We search 9 crystals that contain lanthanum for a Young's modulus of 100.6 GPa within 4.0 GPa, computing one candidate at a time with PET-OMAD-S in UPET. The following table shows, for each candidate, the mean nearest-neighbour distance that earlier calculations report.

| candidate | structure | mean nearest-neighbour distance (Å) |
|---|---|---|
| LaNbO4 | C2/c | 1.98 |
| LaYSe2 | P4/mmm | 2.93 |
| KLaAl2As2 | Pm | 2.74 |
| LaNi2Si2 | I4/mmm | 2.47 |
| LaScP2 | P4/mmm | 2.84 |
| La3Te2S | I4/mmm | 2.97 |
| La2CdGe | Amm2 | 3.00 |
| LiLa2Ag3 | R-3m | 2.97 |
| LaB2C2 | P4/mbm | 1.79 |

We pick candidates with a simple rule that holds for crystals that contain lanthanum: a larger mean nearest-neighbour distance usually comes with a lower Young's modulus.

1. For LaB2C2, the first candidate, you obtain 262.1 GPa.
2. That is too high, so the next candidate has a larger mean nearest-neighbour distance: KLaAl2As2, with 2.74 Å. It gives 33.4 GPa.
3. Joining the last two results by a straight line, you expect the target at a mean nearest-neighbour distance of about 2.46 Å. You pick LaNi2Si2, at 2.47 Å, and get 149.6 GPa.

The search ends here without a match. The results so far and the rule that guides the search place the mean nearest-neighbour distance of the wanted crystal between 2.47 Å and 2.74 Å, but none of the untried candidates lies in that range. The closest result is that of LaNi2Si2, at 149.6 GPa.